The aim here is to find the biaxial strain in the (110) plane at which the strain normal to the plane of HfC (rock salt) reaches -0.5 % within 0.1 %, using PET-OMat-S calculations in UPET 0.3.1. Runs are available at -1, -0.5, +0.5 and +1 % and at no other settings, which means the setting in question can only be one of these.

The initial run is made at +0.5 % and gives -0.3 %. It is known that a crystal that is stretched in a plane usually gets thinner across it. With the current value too high, this pointed the search toward +1 %, and the run there gave -0.6 %. That is close enough to -0.5 % to fall within the tolerance, and no further runs were needed.